# Candidates for a given formation energy among crystals with the spinel structure that contain selenium

The question addressed is which of 11 crystals with the spinel structure that contain selenium has a formation energy of -0.753 eV/atom, within 0.050 eV/atom. The formation energy is calculated one candidate at a time with PBE in GPAW 26.7.0.

Below, the candidates are listed together with their mean nearest-neighbour distance, known from earlier calculations.

```
candidate	mean nearest-neighbour distance (Å)
MgCr2Se4	2.56
LiMn2Se4	2.50
Mn2ZnSe4	2.51
Y2ZnSe4	2.62
Na2WSe4	2.54
Lu2MgSe4	2.67
Y2MgSe4	2.69
ZnCr2Se4	2.50
MgSc2Se4	2.62
CaY2Se4	2.84
MgIn2Se4	2.67
```

The selection is guided by a trend seen in earlier results for crystals with the spinel structure that contain selenium: where the mean nearest-neighbour distance is larger, the formation energy is mostly lower. A first calculation was made for Y2ZnSe4, giving -1.530 eV/atom. To bring the result up, a candidate with a smaller mean nearest-neighbour distance is needed. The next calculation is for LiMn2Se4, with a mean nearest-neighbour distance of 2.50 Å, and gives -0.608 eV/atom. A straight line through the last two results puts the target at a mean nearest-neighbour distance of about 2.52 Å. Of the remaining candidates, Mn2ZnSe4 comes nearest (2.51 Å), and it gave -0.483 eV/atom. Contrary to the rule of thumb, Mn2ZnSe4 gave a value further from the target, which shows that the mean nearest-neighbour distance does not decide the matter alone. The search was then continued. Since the result was too high, MgCr2Se4 was chosen next for its larger mean nearest-neighbour distance of 2.56 Å. A value of -0.741 eV/atom was obtained. Since this crystal meets the target, it is taken as the result of the search, which required four runs.